## Finding the biaxial strain in the (001) plane that gives YSc4N5 (Immm) a target volume per atom

At which biaxial strain in the (001) plane does the volume per atom of YSc4N5 (Immm) reach 11.37 Å³, within 0.03 Å³? Calculations with PET-OMAD-S+D3(BJ) in UPET 0.3.1 answer this. Calculations are available only at the following settings: -1.6, -0.8, 0, +0.8 and +1.6 %.

We start at 0 % and obtain 11.50 Å³. The value so far is too high. Since stretching a crystal usually gives it more volume, the next run moves to -0.8 %, which gives 11.36 Å³. The search is complete, since the result now meets the target of 11.37 Å³ within the tolerance. It used two runs. The runs, interpolated, give about -0.743 % as the setting for exactly 11.37 Å³.